Dependence of the band gap of GaInAs2 (Amm2) on share of As replaced by P

At which share of As replaced by P does GaInAs2 (Amm2) attain a band gap of 0.712 eV, to within 0.050 eV? This was determined from revTPSS calculations performed with VASP. These calculations were performed on structures relaxed earlier with r2SCAN. Calculations are available only at the following settings: 12.5, 62.5, 87.5 and 100 %.

At 87.5 %, the calculation gives 0.982 eV. This lies above the target. A second run at 62.5 %, needed to determine the direction of change, yields 0.682 eV. This agrees with the target of 0.712 eV within the tolerance, and the search ends after two runs.